The biaxial strain in the (001) plane is sought at which the strain normal to the plane of ZrHf2RuN4 (Pmmm) comes to 1.356 %, to within 0.100 %. Runs use r2SCAN with VASP 6.6.1. The entries for this crystal cover -1.6, -0.8, +0.8 and +1.6 % and no other settings.

The search begins at +1.6 % with a result of -1.196 %. The current result is too low, and a crystal that is stretched in a plane usually gets thinner across it. The search therefore moves to -0.8 %. This gives 0.632 %. The last two results, joined by a straight line, point to about -1.75 %. At -1.6 %, the nearest setting, the result is 1.299 %. This is within the tolerance of the target, and the search ends after three runs.